### Setting the biaxial strain in the (0001) plane for a target mean nearest-neighbour distance in Al2SeS (P-6m2)

Which biaxial strain in the (0001) plane brings the mean nearest-neighbour distance of Al2SeS (P-6m2) to 2.3965 Å, give or take 0.0020 Å? Runs with PBE+D3(BJ) in VASP settle it. The available runs cover 0, +1.5, +3 and +4.5 % and nothing in between.

The search opens at 0 %, where the result is 2.3817 Å.

The value so far is too low. Since stretching a crystal usually moves its atoms apart, the next setting to try is +1.5 %, which gives 2.3973 Å. This lies close enough to the target to end the search.